**Locating the share of Al replaced by B at which AlN (wurtzite) reaches a set lattice parameter c**

The question for AlN (wurtzite) is which share of Al replaced by B gives a lattice parameter c of 4.385 Å within 0.040 Å. Runs with LDA in SIESTA settle it. Runs are possible only at 0, 25, 50, 75 and 100 %, so the answer is limited to these settings.

A first run at 25 % yields 4.778 Å. This is too high, and one run does not show which way to go. A second run at 50 % gives 4.588 Å. From the last two runs, a linear estimate gives 77 %. At 75 %, the closest available setting, the result is 4.412 Å. This is within the tolerance, so the search stops here.